Here I look among 9 crystals that contain silicon for one with a band gap of 4.8 eV within 0.2 eV, calculating each candidate in turn with revPBE in ABINIT. All structures were first relaxed with PBE, and I used them as they were. I use the known mean atomic mass of the candidates, given in the following table.

| candidate | structure | mean atomic mass (u) |
|---|---|---|
| HfSi2GeO8 | I-4m2 | 36.3 |
| SiGe | wurtzite | 50.4 |
| Si5Ge8Sn3 | Cm | 67.3 |
| BaSi2 | I4_1/amd | 64.5 |
| Mg4SiGe2SnN8 | P1 | 31.3 |
| ZrTaSi2 | Pmmm | 82.1 |
| HfSiO4 | I4_1/a | 45.1 |
| V6SiAs | Pm-3 | 51.1 |
| ZrSi3O8 | R3m | 25.3 |

In earlier results for crystals that contain silicon, the band gap is mostly smaller when the mean atomic mass is higher. This tells me which candidate to try. I start with Mg4SiGe2SnN8, whose band gap comes out as 2.5 eV. The result is below the target. Next I try ZrSi3O8, whose mean atomic mass is lower (25.3 u), and obtain 4.7 eV. This is the crystal I was looking for, found after two runs.